The task: find the strain along [11-20] under uniaxial stress at which Ga4Te2SeS (P3m1) has a mean nearest-neighbour distance of 2.489 Å, to within 0.001 Å. Each run is a PBE+D3(BJ) calculation in GPAW 26.7.0. Keep in mind that runs can be done at -2.4, -1.6, -0.8 and 0 % and nowhere in between.

Start with -0.8 %: the result is 2.496 Å.

Because stretching a crystal usually moves its atoms apart, a value that is too high points to -1.6 %. That run gives 2.492 Å.

A linear estimate from the last two runs points to about -2.20 %, so we run at -2.4 %, the closest setting, and get 2.489 Å.

This meets the target within the tolerance, and the search ends.